To find the pressure at which Tl3BiF6 (Fm-3m) has a density of 7.0 g/cm³ (within 0.1 g/cm³), I ran PBE calculations in Quantum ESPRESSO. The set of possible settings is fixed: 0, 0.5, 1 and 2 GPa.

I started at 0 GPa, which gives 6.6 g/cm³. So far the value is too low. The next setting follows from the fact that pressure raises the density, which points to 1 GPa. Its result is 6.8 g/cm³. The straight line through the two most recent points crosses the target at about 2.00 GPa. Running at 2 GPa, the nearest option, gives 7.0 g/cm³. The value is acceptably close to 7.0 g/cm³, so no further runs are needed.